Setting the volume per atom of NaLiMn2O4 (Pmm2) through control of strain along [001] under uniaxial stress

The aim is to find the strain along [001] under uniaxial stress that brings the volume per atom of NaLiMn2O4 (Pmm2) to 9.782 Å³ within 0.008 Å³, using PBEsol calculations performed in Quantum ESPRESSO. The available runs are restricted to the settings -3, -2, -1 and 0 %.

The search starts at 0 %, where the result is 9.939 Å³. It is known that stretching a crystal usually gives it more volume. With the present value too high, the appropriate next setting is −2 %, and it gives 9.836 Å³. A linear estimate from the last two runs places the target near −3.0 %. The closest setting available, −3 %, yields 9.784 Å³. This lies within the tolerance, and the search is complete after three runs.